Here is how I looked for the pressure that brings the lattice parameter a of Hf2TiMoSi4 (Pmmm) to 3.660 Å, within 0.003 Å. All runs used PBE in VASP. The setup allows runs at 0, 4, 8, 12 and 16 GPa, but not at any other setting.

The run at 0 GPa came first, with 3.691 Å.

With the current value too high, and given that pressure usually shortens the lattice parameters, the sensible next step was 8 GPa. It produced 3.661 Å.

That was close enough, so the search ended after two runs.